Exercise: tuning the volume per atom of CrPdO2 (C2/m) through the biaxial strain in the (001) plane

The task is to find the biaxial strain in the (001) plane that brings the volume per atom of CrPdO2 (C2/m) to 11.8 Å³, within 0.1 Å³. Each run is a calculation with PBE in VASP 6.6.1. Only the settings -1.5, 0, +1.5 and +3 % are available for the calculations.

At 0 %, the calculation gives 11.4 Å³.

The value so far is too low. We know that stretching a crystal usually gives it more volume. This tells us which side to search. The next setting is +3 %, and it gives 11.9 Å³.

The tolerance is met. The search took two runs.